Using LDA in VASP, we calculated the volume per atom for one candidate at a time in order to find which of 10 crystals that contain calcium reaches 11.58 Å³ within 0.70 Å³. The candidates and their known mean atomic masses are listed in the table below.

```
candidate      structure  mean atomic mass (u)
BaCaLi2H6          Fm-3m                    20
Ba2SrCaTi4O12       Imm2                    39
BaCaSn2O6             Pm                    51
SrCaPb2O6           Imm2                    64
Ca2AsI              R-3m                    70
CaTi2PbO6         P4/mmm                    44
Sr2CaTa3O9          Cmmm                    60
SrCaTe2             R-3m                    96
CaHfPt2             Amm2                   152
BaCaZr2O6             Pm                    46
```

Among crystals that contain calcium, earlier results show that a higher mean atomic mass generally goes with a larger volume per atom. This trend guided the choice of candidates. The first candidate, SrCaPb2O6, gave a volume per atom of 14.01 Å³. With the result above the target, the search moved to BaCaSn2O6, whose mean atomic mass is lower at 51 u, and obtained 13.36 Å³. To lower the value, a candidate with a lower mean atomic mass was selected. Ba2SrCaTi4O12, with 39 u, gave 11.88 Å³. This crystal thus satisfies the target of 11.58 Å³ and concludes the search.